**Crystals of two elements: selection by refractive index**

Question: which of 15 crystals of two elements has a refractive index of 2.61, within 0.04? The refractive index is calculated with PBE+D3(BJ) in VASP, one candidate at a time.

Table: minimum direct gap of the candidates, from earlier calculations.

<table>
<tr><th>candidate</th><th>structure</th><th>minimum direct gap (eV)</th></tr>
<tr><td>CdCl2</td><td>P6_3mc</td><td>3.5</td></tr>
<tr><td>SnS2</td><td>P6_3mc</td><td>1.4</td></tr>
<tr><td>HfSe2</td><td>CdI2 type</td><td>1.4</td></tr>
<tr><td>BiI3</td><td>P-31m</td><td>2.2</td></tr>
<tr><td>MgCl2</td><td>Pmma</td><td>4.4</td></tr>
<tr><td>HfO2</td><td>CdI2 type</td><td>4.9</td></tr>
<tr><td>MgBr2</td><td>CdI2 type</td><td>4.4</td></tr>
<tr><td>CsH</td><td>CsCl type</td><td>2.7</td></tr>
<tr><td>BiCl3</td><td>C2/m</td><td>3.2</td></tr>
<tr><td>LiBr</td><td>rock salt</td><td>5.2</td></tr>
<tr><td>BiI3</td><td>C2/m</td><td>2.3</td></tr>
<tr><td>SbI3</td><td>R-3</td><td>2.0</td></tr>
<tr><td>SiS2</td><td>Ibam</td><td>3.0</td></tr>
<tr><td>TaF5</td><td>I4/m</td><td>5.0</td></tr>
<tr><td>CdBr2</td><td>P6_3mc</td><td>2.8</td></tr>
</table>

Earlier results for crystals of two elements show that those with a larger minimum direct gap mostly have a lower refractive index. This guides the choice of candidates.

First, CsH is calculated, giving 1.92.

Since the result falls short of the target, the search turns to SnS2, whose minimum direct gap is smaller, at 1.4 eV. Its result is 2.81.

The result is too high. SbI3, with a larger minimum direct gap of 2.0 eV, follows and gives 2.75.

Too high. Moving to a larger minimum direct gap, BiI3 (C2/m) (2.3 eV) is calculated next and gives 2.56.

A straight line through the previous two results gives a minimum direct gap of about 2.2 eV for the target. Next is BiI3 (P-31m) (2.2 eV), the nearest remaining, with 2.61.

This meets the target within the tolerance, and the search among the crystals ends here.